### A crystal with the wanted density among crystals that contain oxygen

Using the unnamed code with HISS, I went through 12 crystals that contain oxygen one at a time to find one with a density of 6.034 g/cm³, within 0.200 g/cm³. The candidates, with their mean atomic mass, which is known already:

```
candidate	mean atomic mass (u)
MgGaInO4 (R3m)	38.98
CaGeO3 (cubic perovskite)	32.14
Ba2TaFeO6 (Fm-3m)	60.74
Gd2O3 (P-3m1)	72.50
AlGa2Cu3O6 (C2/m)	37.76
TiVO4 (Pmn2_1)	27.13
La4SnPb3O4 (I4mm)	113.33
HfSnO4 (Cmmm)	60.20
Cd2SiO4 (I4/mmm)	45.27
MgO (wurtzite)	20.15
IrO2 (rutile)	74.74
TiZnO3 (R3c)	32.25
```

The choice leans on earlier results for crystals that contain oxygen, where a higher mean atomic mass has mostly meant a higher density. Starting with TiVO4, the calculated density is 4.147 g/cm³. That's too low, so next is a crystal with a higher mean atomic mass: Cd2SiO4, at 45.27 u. It gives 7.339 g/cm³. The last two results, joined by a straight line, point to a mean atomic mass of about 37.85 u. Among the candidates left, AlGa2Cu3O6 is nearest, with 37.76 u, and gives 5.975 g/cm³. So this crystal is the one, and no further candidates need checking.